Tuning the band gap of GeS (R3m) by biaxial strain in the (0001) plane

This page records a search for the biaxial strain in the (0001) plane that brings the band gap of GeS (R3m) to 0.240 eV (tolerance 0.020 eV), using rev-vdW-DF2 as implemented in VASP. Runs can be carried out at -3, -2, -1 and 0 % and at no other settings.

At 0 %, the initial calculation yields 0.448 eV.

With the first run at the outermost setting and its value too high, only settings on the opposite side are left to consider. The next run, at −2 %, gives 0.247 eV.

This agrees with the target of 0.240 eV within the tolerance, and the search ends after two runs.